Screening sheets that contain tellurium for a target minimum direct gap

The question is which of 14 sheets that contain tellurium reaches a minimum direct gap of 0.33 eV, within 0.05 eV. Each candidate is calculated in turn, with PBE+D3(BJ) in GPAW. Known values of mean nearest-neighbour distance from earlier calculations are given in the table for each candidate.

| candidate | form | mean nearest-neighbour distance (Å) |
|---|---|---|
| WTeS | 3 layers | 2.522 |
| Sb4Te5Se | 2 layers | 2.992 |
| W2Mo2TeSe7 | 2 layers | 2.544 |
| BiSbTeSe2 | turned 180°, Se over Se | 2.896 |
| AlGaTe2 | 3 layers | 2.583 |
| Sb2Te2Se | parallel, Se over Sb | 2.943 |
| Al2TeSe | 3 layers | 2.549 |
| GaInTeSe | parallel, Te over In | 2.643 |
| GaTlTeSe | single layer | 2.670 |
| SbAsTe2S | single layer | 2.824 |
| PtTeSe | turned 180°, Te over Se | 2.594 |
| In2Sb2Te3Se3 | single layer | 2.822 |
| GaTe | turned 180°, Te over Ga | 2.564 |
| BiTeCl | 3 layers | 2.967 |

Guide for the search: in earlier results for sheets that contain tellurium, the minimum direct gap is mostly smaller where the mean nearest-neighbour distance is larger.

The first candidate, In2Sb2Te3Se3, gives 0.85 eV. Above the target. Next candidate: BiTeCl, with a larger mean nearest-neighbour distance of 2.967 Å. Result: 0.33 eV. This is the crystal we were looking for. No further candidate is needed.